Here it is shown how one of 10 crystals that contain arsenic can be found with a minimum direct gap within 0.05 eV of 2.02 eV. Each calculation is made with SCAN in GPAW and covers a single candidate. Before these calculations, the crystal structures had been relaxed with r2SCAN. Before the search is started, the mean atomic mass is known for every candidate, as shown below.

```
candidate,structure,mean atomic mass (u)
Ga2InAs2P,Imm2,72.51
Al7GaAs8,P-4m2,53.62
CsAsBr4,Cmmm,87.91
ScAg2AsS4,P2/m,57.98
GaAs,wurtzite,72.32
Ga5AsP4,Cm,54.74
Al2GaAsP2,P3m1,43.43
Al4In2Sb3As3,Cm,77.30
AlGaInAs3,Imm2,72.72
Al3AsP2,I-4m2,36.30
```

The choice of candidates can be guided by earlier results for crystals that contain arsenic. In those, the minimum direct gap was mostly smaller when the mean atomic mass was higher. The calculation is first made for Ga5AsP4, giving 1.96 eV. The result lies below the target. For this reason Al7GaAs8 is taken next, as its mean atomic mass is lower (53.62 u). A value of 1.74 eV is obtained. The rule of thumb does not hold for Al7GaAs8: its result has moved away from the target. Other factors besides mean atomic mass must play a part, and the search is continued. A lower mean atomic mass should bring the value up, so Al2GaAsP2 is chosen, with 43.43 u. Its result is 2.02 eV. This result lies within the tolerance, and the search among the crystals is stopped here after three runs.